Finding the share of F replaced by Cl that gives AlF3 (ReO3 type) a target effective electron mass

Which share of F replaced by Cl brings the effective electron mass of AlF3 (ReO3 type) to 0.492 mₑ, give or take 0.020 mₑ? The answer comes from PBEsol calculations in VASP. No values are stored for settings other than 0, 16.7, 50, 83.3 and 100 %.

First, at 100 %: 0.212 mₑ. A first run at the edge of the range gave a value that was too low. Because settings remain on one side only, 50 % is tried next. It gives 0.367 mₑ. The last two runs, joined by a straight line, point to about 10 %. The nearest setting available is 16.7 %, and it gives 0.479 mₑ. That result is close enough to 0.492 mₑ, and the search stops after three runs.